Which of 12 crystals of four elements has an effective hole mass of 1.37 mₑ, within 0.06 mₑ? We calculate the effective hole mass one candidate at a time with optB88-vdW in SIESTA. From earlier calculations, the candidates have the following band gaps:

| candidate | band gap (eV) |
|---|---|
| NaLiSi4N6 (Cm) | 4.58 |
| LiInH2F2 (R3m) | 2.05 |
| ScTi2AgO6 (I-42m) | 1.54 |
| InBSbP (R3m) | 0.55 |
| Ca2H2BrCl (P4mm) | 4.10 |
| MgZn2Se2S (I-4m2) | 1.97 |
| KScZr2O6 (P4/mmm) | 1.66 |
| TiSiSn2O8 (C2/m) | 1.62 |
| ScZn2PN4 (I-4) | 2.38 |
| Zn2CdSe2S (I-4m2) | 1.09 |
| MgHg3Ge2Se8 (C2) | 0.41 |
| Ga3InSe2S2 (P3m1) | 0.66 |

Among crystals of four elements, a larger band gap has mostly gone with a larger effective hole mass in earlier results, and this guides the search. NaLiSi4N6 is tried first, with an effective hole mass of 2.61 mₑ. The result exceeds the target. Next is ScZn2PN4, with a smaller band gap of 2.38 eV, which yields 1.40 mₑ. This crystal is the one sought, and the search ends.